I want to know at what pressure the density of YGa2 (P6/mmm) comes to 6.17 g/cm³, within 0.02 g/cm³, and I determine this from r2SCAN calculations run in the unnamed plane-wave code. My runs are limited to 0, 1, 2 and 4 GPa.

A first calculation at 0 GPa yields 6.07 g/cm³. It is known that pressure raises the density. The value I have is too low, so I stepped to 2 GPa on the appropriate side and obtained 6.22 g/cm³. The straight line through the last two results meets the target at about 1.3 GPa. At 1 GPa, the closest setting, the result is 6.14 g/cm³. I have to report that none of the settings fits. 1 GPa and 2 GPa are neighbours and bracket 6.17 g/cm³, but both are outside tolerance. Of the two, 1 GPa is closer at 6.14 g/cm³. A linear estimate between them gives about 1.4 GPa.